For AlP (zinc blende), we look for the biaxial strain in the (001) plane at which the lattice thermal conductivity at 300 K equals 88.68 W/(m K) within a tolerance of 0.30 W/(m K). The answer is found by running PBEsol calculations in ABINIT 10.8.3 at several settings. The settings available for runs are -1.5, 0, +1.5 and +3 %, and each run uses exactly one of them.

Starting at 0 %, the value obtained is 87.80 W/(m K). This is too low, and a single run does not show which way to move, so a second run is made at +1.5 %, which gives 85.73 W/(m K). The last step went the wrong way, so the next run is made on the other side, at -1.5 %, and gives 88.53 W/(m K). This meets the target of 88.68 W/(m K) within the tolerance, and the search stopped after three runs in total.